The goal is the biaxial strain in the (100) plane that brings the volume per atom of La2CuRuSb4 (P-4m2) to 25.616 Å³, within 0.030 Å³. We calculate with MACE-MPA-0 in MACE. Runs exist only at the following settings: -1, -0.5, 0, +0.5 and +1 %.

Starting at 0 %, the calculation gives 25.392 Å³. The current value is too low, and stretching a crystal usually gives it more volume. The search therefore continues with +1 %, where it finds 25.665 Å³. The target lies between the results at 0 % and +1 %, so the next run goes to +0.5 %, between them. It gives 25.528 Å³. Between +0.5 % and +1 % the result passes the target of 25.616 Å³, but both values stay outside the tolerance and no further setting is available. The best result is 25.665 Å³, at +1 %. A straight line through the two results reaches the target at about +0.82 %.